**Share of P replaced by As as a means of setting the mean nearest-neighbour distance of In4SbP3 (P-43m)**

The question taken up next concerns In4SbP3 (P-43m): which share of P replaced by As gives it a mean nearest-neighbour distance of 2.68 Å, to within 0.01 Å? It is settled by calculations with LAK in VASP. Calculations are available at 0, 33.3, 66.7 and 100 % and at no other settings.

A first calculation is made at 0 % and returns 2.65 Å. Since the first run sat at a limit of the range and undershot, the remaining candidates all lie on one side. Of these, 66.7 % comes next, with a result of 2.68 Å. This lies within the tolerance of the target, and the search ends after two runs.